Fe2Si (P6_3/mmc): setting the density by pressure

For Fe2Si (P6_3/mmc), the pressure is varied until the density reaches 7.03 g/cm³, within 0.01 g/cm³. Each value comes from MACE-MPA-0 in MACE. The calculations can be run at 0, 1.5, 3 and 6 GPa and at no other settings.

The search begins at 0 GPa, with a result of 6.94 g/cm³.

The current result is too low, and pressure raises the density. The search therefore moves to 3 GPa and obtains 7.04 g/cm³.

This meets the target of 7.03 g/cm³ within tolerance, and the search ends after two runs in total.